Target band gap: a search across crystals of three elements

Among 14 crystals of three elements, I searched for one whose band gap equals 3.62 eV to within 0.10 eV, using revTPSS calculations in VASP, one candidate at a time. The structures used here are those obtained from an earlier relaxation with r2SCAN.

Each candidate's mean atomic mass is known in advance, as shown in the table below.

```
candidate  structure  mean atomic mass (u)
ZnCd3Se4          Pc                    90
Nb2VN3         P-6m2                    46
InAgS2          R-3m                    72
HfGeO4         P-4m2                    53
KClO3         P2_1/m                    25
YVO4        I4_1/amd                    34
SiGe3C2         P3m1                    45
YAl5N6         P-3m1                    26
TiTa2Co9         R3m                    78
In3B5As8          Pm                    62
Sn3Te2Se       P-3m1                   115
SrMgS2        P4/mmm                    44
Al4CuRu         C2/m                    45
Mg2As2O7        C2/m                    28
```

I picked the next candidate using a trend seen in earlier results for crystals of three elements, where those with a higher mean atomic mass mostly have a smaller band gap. The band gap of Nb2VN3, the first candidate, is 0.00 eV. To raise the result, I turned to KClO3, which has a lower mean atomic mass of 25 u. Its result is 5.81 eV. Drawing a straight line through the two most recent results gives a mean atomic mass of roughly 33 u. I therefore calculated YVO4 (34 u), the nearest candidate left, and obtained 3.08 eV. The last two results, joined by a straight line, point to a mean atomic mass of about 32 u. Among those left, Mg2As2O7 is closest, at 28 u. It yields 3.68 eV. This meets the target: Mg2As2O7 has 3.68 eV, and I stopped after four runs.